**Finding a crystal with a given band gap among crystals that contain silicon**

This page records a search among 16 crystals that contain silicon for a band gap of 2.954 eV, with a tolerance of 0.200 eV. Each candidate is calculated in turn with HSE06 in VASP 6.6.1. The crystal structures were relaxed beforehand with PBEsol. We already have the mean atomic mass for all the candidates. It is given in the table below.

```
candidate,structure,mean atomic mass (u)
CdSiH2O4,Pm,25.8
Si3Ge5,Pm,55.9
TiSi3O8,C2,21.7
Y2Si2O7,C2/m,31.5
Li4ZrTiSi2O10,P4mm,21.3
Si7Ge9,Pm,53.1
BaSi2,C2/m,64.5
SiGePb2O8,Pmmm,53.6
InSi2SbO8,I-4m2,35.1
Si8GeSnC10,Pm,26.8
Zr2SiGeO8,I-4,34.3
Si11Ge,Pmm2,31.8
SiGe4Sn,Imm2,72.9
Hf3Si3N8,Pm,52.3
MgZnSiO4,Imma,26.0
Si4Ge,R3m,37.0
```

The choice is guided by earlier results for crystals that contain silicon, in which candidates with a higher mean atomic mass mostly have a smaller band gap.

We start with SiGe4Sn, which gives 0.630 eV. This is below the target, so we move to a crystal with a lower mean atomic mass, namely Si3Ge5 (55.9 u), which gives 0.858 eV. Too low, then, so we look for a lower mean atomic mass and pick Si4Ge (37.0 u). The result is 1.108 eV. The result is too low. Choosing a lower mean atomic mass, we take CdSiH2O4, whose mean atomic mass is 25.8 u, and get 4.055 eV. From a straight line through the last two results, the mean atomic mass we want is about 30.0 u. The nearest remaining candidate is Y2Si2O7 (31.5 u), giving 6.660 eV. The result for Y2Si2O7 has moved away from the target, against the rule of thumb, so the mean atomic mass is clearly not all that counts. The search continues. Since the value is too high, a crystal with a higher mean atomic mass comes next. That is InSi2SbO8, at 35.1 u, and it yields 2.889 eV. This is the crystal we were looking for, so the search ends here.